The aim is to find the biaxial strain in the (001) plane at which LaAlO3 (Imma) reaches a band gap of 3.68 eV, to within 0.01 eV. We use PBEsol calculations, run in Quantum ESPRESSO. Calculations are only available at the following settings: -3, -2, -1 and 0 %.

At -2 %, the first run gives 3.57 eV. The result is too low, and with just one run the direction is unclear. We therefore try 0 %, which gives 3.73 eV.

Following a straight line through the last two runs, the target falls at about -0.6 %. So the next run is at -1 %, the nearest available setting, giving 3.68 eV. This meets the target of 3.68 eV within the tolerance, so no further runs are needed.